Which of 10 crystals that contain niobium has a formation energy of −0.20 eV/atom, within 0.05 eV/atom? The formation energy is calculated with PBEsol in VASP 6.6.1, one candidate at a time.

Before the search, the volume per atom of each candidate is known from previous calculations, as listed below.

| candidate | structure | volume per atom (Å³) |
|---|---|---|
| Hf2Nb2CrN5 | I4/mmm | 10.5 |
| Nb4P2O | P-6m2 | 15.4 |
| NbGa2 | P6/mmm | 15.7 |
| Zr4NbN5 | Immm | 11.5 |
| Nb2CoSi2 | Immm | 13.9 |
| NbMoSiC | P3m1 | 13.0 |
| NbW2MoSi6Ge2 | Pm | 14.0 |
| TiNb4N5 | C2/m | 10.3 |
| TaNb3P4 | Imm2 | 15.6 |
| NbWPC | Pmma | 12.9 |

Earlier results hold a useful trend for crystals that contain niobium. Their formation energies mostly rise with their volumes per atom, so a larger volume per atom points to a higher formation energy, and this guides the choice.

The calculation for Nb4P2O, the first candidate, gives −0.95 eV/atom. Below the target: the next choice is NbGa2, with a larger volume per atom of 15.7 Å³, giving −0.17 eV/atom. This is the crystal sought. It was found after two runs.